Screening crystals that contain iridium for a target maximum atomic spin moment

The task is to find which of 13 crystals that contain iridium has a maximum atomic spin moment of 1.83 μB, within 0.04 μB. We shall calculate the maximum atomic spin moment with PBE in Quantum ESPRESSO, taking one candidate after another. These calculations start from crystal structures that had been relaxed with another method, namely PBEsol. The table below lists the density of states near the Fermi level of each candidate, taken from earlier calculations.

```
candidate  structure  DOS within 0.2 eV of the Fermi level (states/eV per atom)
AlCo2Ir         Immm                                                        1.0
ZrVIrSi2       I-4m2                                                        0.6
CoIr            P3m1                                                        1.1
LiIrF6           R-3                                                        0.8
MnIr3       P6_3/mmc                                                        1.0
Mn6NiIr       P4/mmm                                                        1.3
Co2NiIr         P3m1                                                        1.2
Co2RhIr         R-3m                                                        1.4
Co2Ir2Ru      I4/mmm                                                        1.1
CoIr           P-3m1                                                        1.0
CoIrRu2        P-6m2                                                        0.9
TiAlCoIr        Pmmm                                                        0.5
Ba2LaIrO6        R-3                                                        0.4
```

We can use earlier results for crystals that contain iridium here: those with a higher density of states near the Fermi level mostly have a larger maximum atomic spin moment, so this guides the choice.

First, TiAlCoIr: the calculation gives 0.86 μB.

We are below the target, so we go to CoIr (P3m1), whose density of states near the Fermi level is higher at 1.1 states/eV per atom. This gives 1.71 μB.

If we draw a straight line through the last two results, the target falls at a density of states near the Fermi level of roughly 1.2 states/eV per atom. The closest remaining candidate is Co2NiIr (1.2 states/eV per atom), which gives 1.81 μB.

The result is near enough to 1.83 μB, and this crystal is the one we wanted.